### Tuning the mean nearest-neighbour distance of PdPt7Si7Ge (Pm) by biaxial strain in the (001) plane

At which biaxial strain in the (001) plane does the mean nearest-neighbour distance of PdPt7Si7Ge (Pm) reach 2.4302 Å, within 0.0004 Å? I answer this question with calculations using PBEsol in the unnamed plane-wave code. The available data are limited to the settings 0, +1, +2 and +3 %.

A first calculation at 0 % yields 2.4266 Å. The search has so far produced a value that is too low. As stretching a crystal usually moves its atoms apart, the setting to try next is +2 %. Its result is 2.4333 Å. Drawing a straight line through the two most recent points, I expect the target at about +1.1 %. The nearest setting I can use is +1 %, giving 2.4304 Å. With this result inside the tolerance, no further runs are needed. The search took three runs.